The target for HgSnTeSe (single layer) is a film height of 4.94 Å, within 0.01 Å. The setting to find is the biaxial strain in its plane, and PBEsol calculations in VASP are used for it. Keep in mind that runs are restricted to 0, +0.75, +1.5 and +2.25 %.

Run one is at 0 % and yields 5.00 Å.

We started at the end of the range, and the result came out too high. That leaves settings on one side only. Next is +0.75 %, which gives 4.94 Å.

That matches 4.94 Å within the tolerance, so no more runs are needed.